At which biaxial strain in the (0001) plane does the volume per atom of AlBiO3 (R3c) reach 10.78 Å³, within 0.02 Å³? You answer this with CHGNet 0.3.0+D3(BJ) calculations in the chgnet package. Only the settings -3, -2, -1 and 0 % are available for runs.

At 0 %, the first calculation yields 11.00 Å³.

The current value is too high. From physics we know that stretching a crystal usually gives it more volume, so -2 % is the sensible next choice. It yields 10.77 Å³.

That meets the target within the tolerance. The search ends here, after two runs.

Between the runs, the value would hit exactly 10.78 Å³ near -1.91 %.